At which pressure does the band gap of AlSb (zinc blende) come to 1.16 eV, within 0.01 eV? Calculations with LDA in FLEUR answer this. The crystal structures were relaxed beforehand with r2SCAN, a different method from the one used for these values. Keep in mind that calculations are possible at 0, 1.5, 3 and 4.5 GPa only.

The search begins at 4.5 GPa, which gives 1.06 eV. Since the starting setting was an extreme one and its result came out too low, the search can only move in one direction. Trying 1.5 GPa gives 1.13 eV.

Taking a straight line through the last two points, the target falls at about 0.2 GPa. Running at the nearest setting, 0 GPa, gives 1.16 eV. So the answer is 0 GPa, where the value is 1.16 eV. It took three runs to reach 1.16 eV.

For reference, here are the runs just described, listed in the order in which they were done.

| pressure (GPa) | band gap (eV) |
|---|---|
| 4.5 | 1.06 |
| 1.5 | 1.13 |
| 0 | 1.16 |